## Screening films with (11-20) faces that contain copper for a target work function

We have 9 films with (11-20) faces that contain copper and want the one with a work function of 4.55 eV, allowing 0.01 eV. The work function is calculated with PBEsol in VASP 6.6.1 for one candidate at a time. For each candidate, the mean nearest-neighbour distance is known from earlier calculations, as shown in the table.

\begin{tabular}{lrrr}
\hline
candidate & crystal structure & film & mean nearest-neighbour distance (Å) \\
\hline
Al3CuAg(11-20) & P3m1 & 6.3 Å & 2.5365 \\
NiCu(11-20) & WC type & 3.7 Å & 2.3634 \\
Al6CoCu2Ag(11-20) & P3m1 & 6.2 Å & 2.4346 \\
NiCuTeSe(11-20) & R3m & 3.7 Å & 2.3449 \\
NiCuSb2(11-20) & P-3m1 & 4.0 Å & 2.4654 \\
Cu2AsBr(11-20) & P3m1 & 8.9 Å & 2.3173 \\
CuAuSn2(11-20) & P-3m1 & 8.5 Å & 2.6523 \\
CoCu(11-20) & WC type & 12.3 Å & 2.3886 \\
Co3CuPd2(11-20) & – & 8 Å, Cu at the surface & 2.3766 \\
\hline
\end{tabular}

Among films with (11-20) faces that contain copper, earlier results show the work function mostly falling as the mean nearest-neighbour distance rises: a larger mean nearest-neighbour distance usually means a smaller work function. This guides the search. Starting with Al3CuAg(11-20), we get a work function of 4.52 eV. Too low. Next is NiCuSb2(11-20), whose mean nearest-neighbour distance is smaller, at 2.4654 Å. Its result is 4.35 eV. NiCuSb2(11-20) does not follow the rule of thumb and moves us away from the target. The mean nearest-neighbour distance is only a rough guide, so we carry on. We need a higher result, which points to a smaller mean nearest-neighbour distance. NiCuTeSe(11-20), with 2.3449 Å, gives 4.67 eV. From a linear estimate based on the last two runs, the target should lie at a mean nearest-neighbour distance near 2.3901 Å. The closest candidate left is CoCu(11-20), with 2.3886 Å. Its result is 4.55 eV. This is within the tolerance, so this crystal is the one we were looking for.